Out of 15 crystals that contain caesium, one is sought whose minimum direct gap equals 4.3 eV within 0.3 eV. The minimum direct gap is computed candidate by candidate with HSE06@PBE in GPAW. The atomic positions and cell shapes had been optimised with LDA in advance. The table below lists the candidates together with their mean atomic mass, which is already known.

| candidate | mean atomic mass (u) |
|---|---|
| CsNa5S6 (Amm2) | 37 |
| Cs2LiBiCl6 (P4/mmm) | 69 |
| CsPbBr3 (cubic perovskite) | 116 |
| Cs2SnPbI6 (P4/m) | 135 |
| Cs2SnCl6 (Fm-3m) | 66 |
| CsBiO2 (P4mm) | 93 |
| Cs4BrCl3 (Pmmm) | 90 |
| Cs2ZrF6 (P-3m1) | 52 |
| CsGaF4 (I-4m2) | 46 |
| CsTlCl3 (Fm-3m) | 89 |
| Cs2CdPbBr6 (Pmm2) | 106 |
| Cs2SnPbI6 (Pmc2_1) | 135 |
| Cs2ZnS2 (Ibam) | 79 |
| Cs2LiLuCl6 (R-3m) | 66 |
| Cs2TeCl6 (Fm-3m) | 67 |

Among crystals that contain caesium, a higher mean atomic mass mostly goes with a smaller value of the minimum direct gap, according to earlier results. The search uses this relation.

The search starts with Cs2LiLuCl6, which gives 6.8 eV. The value exceeds the target, so the search moves to a higher mean atomic mass. The next candidate, CsBiO2, has 93 u. It yields 2.9 eV. A linear estimate based on the two most recent results suggests a mean atomic mass of about 83 u. The nearest remaining crystal is Cs2ZnS2, whose mean atomic mass is 79 u. It gives 4.2 eV. With this result the sought crystal is found. The search is complete.